Finding the biaxial strain in the (0001) plane that gives K2RuBr3Cl3 (R3m) a target density

At which biaxial strain in the (0001) plane does the density of K2RuBr3Cl3 (R3m) reach 3.134 g/cm³, within 0.006 g/cm³? I answer this with PET-OMat-S calculations in UPET 0.3.1. The available settings are 0, +1, +2 and +3 %, and I have no runs between them.

I start at 0 %, which gives 3.222 g/cm³.

So far the result is too high, and stretching a crystal usually lowers its density. I therefore tried +2 % next and got 3.138 g/cm³. This falls within the tolerance, so I ended the search.